## Determination of the biaxial strain in the (10-10) plane at which InN (wurtzite) attains a specified volume per atom

Which biaxial strain in the (10-10) plane gives InN (wurtzite) a volume per atom of 15.94 Å³, to a tolerance of 0.02 Å³? Runs with PET-OMat-S in UPET settle the question. The available runs are limited to the settings -0.75, 0, +0.75 and +1.5 %.

The search begins at +1.5 %, which gives 16.38 Å³. The search has so far produced a value that is too high. Because stretching a crystal usually gives it more volume, it proceeds to +0.75 %, where the result is 16.23 Å³. Linear estimation from the last two runs suggests -0.70 %. Taking the nearest available setting, -0.75 %, one obtains 15.94 Å³. That result lies within the tolerance, and the search is complete.